In this exercise we look for the biaxial strain in the (11-20) plane at which Si4SnC5 (P3m1) has a band gap of 0.504 eV, within 0.006 eV. The calculations are done with PBE+D3(BJ) in VASP. The crystal structures used here had been relaxed beforehand with another method, PBE. In this exercise the calculations can be carried out only at the settings 0, +0.5, +1 and +1.5 %, so the answer must be chosen from among these values.

A first calculation at 0 % yields 0.620 eV.

The value from the first run, made at an extreme setting, is too high. Because no setting lies further out on that side, the search must turn toward the others, and the next run, with +0.5 %, gives 0.581 eV.

From a linear estimate through the last two runs, the target should lie near +1.49 %. The closest setting on offer is +1.5 %, which gives 0.505 eV.

This falls within the tolerance, and with it the search ends after three runs in all.

For reference, every run from this exercise is collected in the following table in the order it was carried out.

| strain (%) | band gap (eV) |
|---|---|
| 0 | 0.620 |
| 0.5 | 0.581 |
| 1.5 | 0.505 |